A chosen density for PtTeS (P3m1), reached by varying the pressure

The aim is to find the pressure at which PtTeS (P3m1) has a density of 9.869 g/cm³, to within 0.009 g/cm³. The runs use PBE+D3(BJ) in GPAW 26.7.0. The choice is limited to 0, 0.5, 1 and 1.5 GPa. Settings in between can't be run.

At 0 GPa, the result is 9.803 g/cm³.

We are too low at the moment. Since pressure raises the density, 1 GPa is the sensible next step. It comes out at 9.929 g/cm³.

Going by a straight line through the last two results, the target should be near 0.52 GPa. At 0.5 GPa, the nearest setting, we get 9.868 g/cm³.

That is within the tolerance, so the search stops here.